The task is to find which of 13 crystals that contain gadolinium has a maximum atomic spin moment of 6.98 μB, to within 0.01 μB. Calculations with PBE+U in VASP 6.6.1 give the maximum atomic spin moment of one candidate at a time. Previous calculations fix the volume per atom of every candidate. The table below gathers these results.

| candidate | volume per atom (Å³) |
|---|---|
| GdMgPb (Pnma) | 27.2 |
| Gd2Tl15Ge2 (R-3m) | 32.8 |
| Gd3Ni11Pd2B2 (Cmmm) | 13.6 |
| Gd2Ga2Rh15C3 (R-3m) | 15.0 |
| Gd2Y6Rh5B12 (C2/m) | 14.6 |
| Na3Gd3ZnSb4 (Cmc2_1) | 28.6 |
| GdScO3 (Pnma) | 12.8 |
| Gd2Ga5Cu3 (Ibam) | 17.9 |
| Gd2GaOs2B2 (C2/c) | 16.4 |
| Gd2Cu6As5 (I4/mmm) | 17.5 |
| Gd3Ag4Ge (I4/mcm) | 23.8 |
| Ba2Gd3Al9 (R3m) | 23.9 |
| GdGa2Pd3 (P6/mmm) | 18.4 |

The search draws on a trend among crystals that contain gadolinium: in earlier results, those with a larger volume per atom mostly show a larger maximum atomic spin moment.

A calculation for Gd2Ga5Cu3, the first candidate, yields 6.93 μB. Since the value is too low, the search moves to Gd3Ag4Ge, whose volume per atom is larger at 23.8 Å³. Its result is 6.97 μB. The search therefore ends with this crystal, after two runs.